Here we look for a crystal with a band gap of 3.2 eV, within 0.1 eV, among 8 crystals of space group R3m. One candidate at a time is calculated with r2SCAN+D3(BJ)-ATM using the unnamed plane-wave code. For the geometry, the structures were taken as relaxed earlier with PBEsol. The following table shows the mean atomic mass of each candidate, known in advance.

```
candidate    mean atomic mass (u)
ZnHgSeS                      94.3
Zr3CN                        59.9
YScGaInN4                    46.8
Sn3CO8                       41.3
Ti3CO8                       23.6
Hf3CO8                       56.3
Nb3CN                        60.9
AlGa2In2As5                  77.1
```

Among crystals of space group R3m, those with a higher mean atomic mass have mostly shown a smaller band gap in earlier results. That rule guides the choice here.

First on the list is Sn3CO8, which gives a band gap of 0.9 eV.

That falls short, so the next candidate is Ti3CO8, with a lower mean atomic mass of 23.6 u. Its result is 3.2 eV.

This is the crystal we were looking for, so the search is finished.